**Biaxial strain in the (001) plane needed for a given volume per atom in NiPt3 (Cu3Au type)**

NiPt3 (Cu3Au type): the biaxial strain in the (001) plane that gives a volume per atom of 14.028 Å³ within 0.007 Å³ is sought. Each run uses MEAM in LAMMPS 22 Jul 2025. The grid of settings is fixed at -0.5, 0, +0.5 and +1 %, so every run has to use one of these.

The starting run, at 0 %, yields 14.079 Å³. As stretching a crystal usually gives it more volume, a value that is too high calls for a step toward -0.5 %. That run gives 14.029 Å³. The target is met within tolerance after two runs. No further runs.